## Searching among crystals of space group Ima2 for a chosen band gap

The task is to pick, from 11 crystals of space group Ima2, a crystal with a band gap of 1.06 eV within 0.20 eV. We calculate the band gap with HSE06@PBE in GPAW, one candidate at a time. These calculations start from structures previously relaxed with r2SCAN. The following table gives the known mean atomic mass for every candidate.

<table>
<tr><th>candidate</th><th>mean atomic mass (u)</th></tr>
<tr><td>GeSnN2</td><td>55</td></tr>
<tr><td>SiGeO4</td><td>27</td></tr>
<tr><td>CdZnS2</td><td>60</td></tr>
<tr><td>SnSiO4</td><td>35</td></tr>
<tr><td>MgSnTeSe</td><td>87</td></tr>
<tr><td>In2TeO</td><td>93</td></tr>
<tr><td>CdSnTeSe</td><td>109</td></tr>
<tr><td>Sr2In2O5</td><td>54</td></tr>
<tr><td>HfSiO4</td><td>45</td></tr>
<tr><td>Lu2SO2</td><td>83</td></tr>
<tr><td>Cd2TeSe</td><td>108</td></tr>
</table>

Earlier results for crystals of space group Ima2 show that those with a higher mean atomic mass mostly have a smaller band gap. This guides the choice of the next candidate. A first calculation for Sr2In2O5 yields a band gap of 2.29 eV. The value lies above the target, so the next candidate should have a higher mean atomic mass. We choose CdZnS2 (60 u) and obtain 2.39 eV. With CdZnS2 the result moved away from the target, so the mean atomic mass does not account for everything. Since the result is too high, we move to Lu2SO2, whose mean atomic mass of 83 u is higher. Its result is 3.30 eV. Here the rule of thumb fails: Lu2SO2 lies further from the target, which shows that the mean atomic mass is not the only factor. Being above the target, this points to a higher mean atomic mass, so we try CdSnTeSe at 109 u. It yields 0.57 eV. A linear estimate from the last two results suggests a mean atomic mass near 104 u. The closest remaining candidate is Cd2TeSe, at 108 u, which yields 1.00 eV. It matches the target of 1.06 eV, and the search stops with this crystal.